### Search over strain along [100] under uniaxial stress for a chosen mean nearest-neighbour distance of SmAsO4 (I4_1/a)

The aim was to find the strain along [100] under uniaxial stress at which the mean nearest-neighbour distance of SmAsO4 (I4_1/a) reached 1.8386 Å, within 0.0004 Å. Calculations with MACE-MPA-0 in MACE were used. Runs were possible only at -3.6, -2.4, -1.2 and 0 %.

The search started at -3.6 %, which gave 1.8358 Å. The last value came out too low. As stretching a crystal usually moves its atoms apart, the appropriate side was clear, and -2.4 % produced 1.8384 Å. The result fell inside the tolerance, so no further runs were made. The search took two runs.